The task is to find the pressure at which NiPd4Pt3Si8 (Pm) has a change in volume per atom of -5.277 %, to within 0.200 %. I use LDA in VASP for the runs. In this workflow I am limited to the settings 3, 6, 9 and 12 GPa.

I start at 9 GPa, which gives -4.160 %.

That is too high, and one run does not tell me which way to go, so I make a second run at 12 GPa. It gives -5.364 %.

The value is within the tolerance, which completes the search in two runs.

If I interpolate between the runs, exactly -5.277 % corresponds to roughly 11.78 GPa.